For GeSn (zinc blende), the aim is a band gap of 0.75 eV, within 0.05 eV, by adjusting the thickness of a hydrogen-capped film with (110) faces. Each run is calculated with PBE+D3(BJ) in VASP 6.6.1. All structures used here had previously been relaxed with PBEsol. Runs could be performed at 4.3, 6.5, 8.6 and 10.8 Å and at no other settings.

At 6.5 Å, the first run yields 0.96 eV. Since the value is too high and one run leaves the direction open, the next run is at 4.3 Å, giving 1.52 eV.

The step moved away from the target. On the other side, at 8.6 Å, the result is 0.74 eV. This lies within the tolerance, and the search ends after three runs.

The runs described above are listed below in the order in which they were made.

| thickness (Å) | band gap (eV) |
|---|---|
| 6.5 | 0.96 |
| 4.3 | 1.52 |
| 8.6 | 0.74 |